Searching crystals that contain silver for a given elastic constant C12

Among 9 crystals that contain silver, one with an elastic constant C12 of 102.66 GPa, within 2.00 GPa, is wanted. Calculations with PET-MAD-S 1.6 in UPET treat one candidate at a time.

Earlier calculations give the formation energy of every candidate. These values are collected in the following table.

```
candidate	structure	formation energy (eV/atom)
Ag3SCl	R3	-0.3228
InAgS2	I-42d	-0.5923
HfBeAg2S4	I-42m	-0.9129
CdAg	CsCl type	-0.0677
CuAgPdSb	F-43m	0.0091
LiAl2AgTe4	I-4	-0.6668
LiMgAgSn	F-43m	-0.2656
LiLa2MgAg4	P4/mmm	-0.2177
LiAg4Sb2	R-3m	-0.0886
```

For crystals that contain silver, previous results link the two properties. A higher formation energy usually comes with a higher elastic constant C12. This guides the choice. We begin with LiMgAgSn, which gives 54.01 GPa. This is too low, so a crystal with a higher formation energy comes next. It is CuAgPdSb, with a formation energy of 0.0091 eV/atom, and it gives 103.43 GPa. CuAgPdSb meets the target of 102.66 GPa with 103.43 GPa, after two runs.